Problem: find the pressure for which the band gap of SiO2 (P3_221) equals 8.96 eV within a tolerance of 0.02 eV. Calculations use G0W0@PBE in VASP. All structures had been relaxed with PBEsol before these calculations were made. Consider only 0, 1.5, 3 and 6 GPa, since runs at any other setting are not possible here.

A first calculation at 0 GPa gives 8.83 eV.

At the outermost setting the value is too low. The remaining candidates all lie on one side, and the next is 1.5 GPa. This run gives 8.95 eV. The result is within the tolerance of the target value, so no further run is needed. The search took two runs.